The goal is to find the pressure at which the lattice parameter b for FeW (Cmmm) comes to 4.13 Å, within 0.01 Å. I ran r2SCAN calculations in VASP 6.6.1 at several settings. For reference, the setup only allows runs at 0, 5, 10 and 15 GPa.

First run: 10 GPa, giving 4.16 Å.

The value so far is too high. Since pressure usually shortens the lattice parameters, the next setting to try is 15 GPa, which gave 4.13 Å. Good enough, as it's inside the tolerance, and the search ends there.